For W3MoSe8 (Pmm2), where does the band gap hit 0.67 eV, to within 0.01 eV, as we vary the strain along [010] under uniaxial stress? We find out with optB88-vdW in CP2K 2026.2. The crystal structures were relaxed beforehand with PBE+D3(BJ), and these calculations start from those structures. Keep in mind, though, that runs are possible at -3, -1.5, 0, +1.5 and +3 % and nowhere in between.

The first run is at 0 %, and it comes out at 0.81 eV. That is too high, and from a single run we can't tell which way to move, so the second run goes at -3 %. It gives 0.66 eV. That result is within the tolerance, and the search ends. Between the runs, an interpolation puts the exact value of 0.67 eV at about -2.80 %.